Searching among crystals of four elements for a given shear modulus

The task is to find which of 9 crystals of four elements has a shear modulus of 16 GPa, within 3 GPa. The shear modulus is calculated with PET-OMat-S in UPET, one candidate at a time. Earlier calculations give the mean nearest-neighbour distance of every candidate. These values are collected in the following table.

| candidate | mean nearest-neighbour distance (Å) |
|---|---|
| AlIn3BiAs3 (R3m) | 2.669 |
| Na2BiSbTe4 (C2/m) | 3.160 |
| TaCu3SeS3 (R3m) | 2.347 |
| Nb4WCN4 (R3m) | 2.190 |
| TaCrMo4N6 (P3m1) | 2.153 |
| Be4CdSe3S2 (I-4m2) | 2.234 |
| Ca2SnPb3Sb2 (P-4m2) | 3.441 |
| HfNi4AsP (Cmmm) | 2.335 |
| Y4CdAs4S (R3m) | 2.718 |

Among crystals of four elements, a larger mean nearest-neighbour distance has mostly gone together with a lower shear modulus in earlier results, and the search makes use of this.

Starting with Y4CdAs4S, we find a shear modulus of 6 GPa. To bring the value up, we move to a smaller mean nearest-neighbour distance and take AlIn3BiAs3, at 2.669 Å. The calculation gives 18 GPa. The result meets the target of 16 GPa within the tolerance, and this crystal is the one sought.